A search of crystals of space group C2/m for a target degree of spin polarisation near the Fermi level

This section shows how to search a set of 9 crystals of space group C2/m for a degree of spin polarisation near the Fermi level of 58.90 %, within 2.00 %. The degree of spin polarisation near the Fermi level of each candidate is calculated in turn with r2SCAN in the unnamed plane-wave code. These calculations start from crystal structures that had been relaxed with PBE. The table below gives the mean atomic mass of each candidate, which is known in advance.

| candidate | mean atomic mass (u) |
|---|---|
| MgNiPd2O4 | 44.98 |
| Nb4CrN5 | 49.37 |
| MnFe6 | 55.72 |
| FeNi | 57.27 |
| NiPt | 126.89 |
| MnNiPd2O4 | 48.81 |
| Cd3CuO4 | 58.10 |
| Cr3Te4 | 95.20 |
| Ni2AgAu | 105.56 |

Earlier results for crystals of space group C2/m show that those with a higher mean atomic mass mostly have a higher degree of spin polarisation near the Fermi level. We use this trend to guide our choice.

The first candidate is Ni2AgAu, with a calculated degree of spin polarisation near the Fermi level of 65.59 %. We are above the target, so we look for a lower mean atomic mass. The choice falls on Cr3Te4, with 95.20 u, which gives 97.64 %. This is a step in the wrong direction, although the rule of thumb suggested otherwise. The mean atomic mass is clearly not all that counts, as the case of Cr3Te4 shows. Since the value is too high, the next candidate should have a lower mean atomic mass. We take MnFe6 (55.72 u) and find 58.32 %. Since the value lies within the tolerance, this is the crystal we set out to find. In total the search required three runs.